### Locating the thickness of a hydrogen-capped film with (110) faces at which C (diamond) reaches a target minimum direct gap

The question is which thickness of a hydrogen-capped film with (110) faces brings the minimum direct gap of C (diamond) to 2.77 eV, within 0.03 eV. Calculations with r2SCAN in VASP 6.6.1 answer it. The available settings are limited to 3.8, 5, 6.3 and 7.5 Å.

The first run, at 6.3 Å, gives 2.69 eV. Too low. With one run the direction is unknown, so a second run is made at 3.8 Å: 3.21 eV. Target between 3.8 Å and 6.3 Å. Intermediate run at 5 Å: 2.79 eV. The target was 2.77 eV. This result is within tolerance, and the search stops here.